Which of 13 crystals that contain mercury has a mean nearest-neighbour distance of 2.358 Å, within 0.020 Å? We calculate the mean nearest-neighbour distance with PET-MAD-S 1.6+D3(BJ) in UPET, one candidate at a time.

The following table gives the known mean atomic mass for every candidate.

| candidate | mean atomic mass (u) |
|---|---|
| Na2HgO2 (I4/mmm) | 55.7 |
| ZnHgS2 (P3m1) | 82.5 |
| Hg3SeS2 (P3m1) | 124.1 |
| ZnHgS2 (Cm) | 82.5 |
| Cs2HgS2 (Pbam) | 106.1 |
| Mg2HgTe2Se (Imm2) | 97.2 |
| Cs2HgTe2 (Pbam) | 144.3 |
| HgICl (P-4m2) | 121.0 |
| Cd2Hg2SeS3 (Pmm2) | 100.1 |
| Mg2Cd2HgS5 (R3m) | 63.4 |
| Zn3HgS4 (Pm) | 65.6 |
| CdHgS2 (P-4m2) | 94.3 |
| ZnHgBiI (P3m1) | 150.5 |

Earlier results show that, for crystals that contain mercury, the mean nearest-neighbour distance is mostly larger where the mean atomic mass is higher. This is the rule we use to pick candidates.

Starting with Cs2HgTe2, we find a mean nearest-neighbour distance of 3.109 Å. That is too high, so next we take a crystal with a lower mean atomic mass: Na2HgO2, whose mean atomic mass is 55.7 u. It gives 2.103 Å. The result is below the target. We therefore move to a higher mean atomic mass and try ZnHgS2 (P3m1) (82.5 u), which gives 2.379 Å. Too high. The next candidate should have a lower mean atomic mass, so we pick Zn3HgS4, with 65.6 u, and get 2.346 Å. This is the crystal that meets the target, found after four runs.